At which share of S replaced by Te does the density of CuInS2 (I-42d) come to 5.59 g/cm³, within 0.03 g/cm³? Calculations with optPBE-vdW in VASP are used to answer this. Results can be obtained for 0, 25, 50, 75 and 100 %, and for no setting in between or beyond.

Starting at 25 %, the result is 4.95 g/cm³. Since the result is too low and the direction of change is unknown from one point, a run at 0 % is added. It yields 4.54 g/cm³.

From a straight line through the two latest points, the target lies at about 64 %. At 75 %, the nearest setting, the result is 5.50 g/cm³. Since the last step fell short of the target, the next setting is 100 %. The result is 5.66 g/cm³. No setting meets the target. 75 % and 100 % are neighbouring settings whose results bracket 5.59 g/cm³, but neither lies within the tolerance. The closer one is 100 %, with 5.66 g/cm³. A straight line between the two results reaches 5.59 g/cm³ at about 89 %.